## Finding the biaxial strain in the (001) plane that gives Ga2SbP (P-4m2) the wanted maximum zone-centre phonon frequency without LO shift

We look for the biaxial strain in the (001) plane that gives Ga2SbP (P-4m2) a maximum zone-centre phonon frequency without LO shift of 316.74 cm⁻¹, within 1.00 cm⁻¹. Each run is a PET-OMAD-S calculation in UPET. You can run the calculation at 0, +1, +2 and +3 %, but at no other setting.

We start at 0 %. The result is 319.64 cm⁻¹. The result of the first run, at an end setting, is too high. This leaves settings on one side only. So +2 % is the next choice. It gives 310.50 cm⁻¹.

A straight line through the last two points crosses the target near +0.6 %. The closest setting we can run is +1 %. It gives 314.89 cm⁻¹. The closest result is 314.89 cm⁻¹, from +1 %. It is still outside the tolerance. The target 316.74 cm⁻¹ lies between the results for the neighbours 0 % and +1 %. A straight line between these results crosses the target at about +0.6 %.